**Matching a set formation energy across crystals that contain cobalt**

The question is which of 9 crystals that contain cobalt has a formation energy of −2.556 eV/atom, within 0.100 eV/atom. The formation energy is calculated for one candidate at a time with LDA in GPAW.

Each candidate has a mean nearest-neighbour distance from earlier calculations. These values are collected in the table.

```
candidate      structure  mean nearest-neighbour distance (Å)
LaYCo2O6             R32                                 1.97
ScCoSi              Pnma                                 2.40
Al2Co       antifluorite                                 2.41
CoGeTe2             C2/m                                 2.64
LaCoO3              R-3c                                 2.00
CoNi2Ru             C2/m                                 2.46
TiCoAs      half-Heusler                                 2.38
MgCoNi2C          P4/mmm                                 2.01
MnZn3Be3Co         P-4m2                                 2.38
```

The choice of candidate follows a rule for crystals that contain cobalt. In earlier results, a larger mean nearest-neighbour distance mostly came with a higher formation energy.

Candidate one is CoGeTe2. The calculated value is 0.009 eV/atom.

The value is too high. The search moves to a smaller mean nearest-neighbour distance. For MgCoNi2C, with 2.01 Å, the result is −0.186 eV/atom.

The target is lower. Hence LaYCo2O6 is tried, whose mean nearest-neighbour distance is smaller at 1.97 Å. Its value is −2.596 eV/atom.

The crystal matches the target within the tolerance. No further candidates are needed.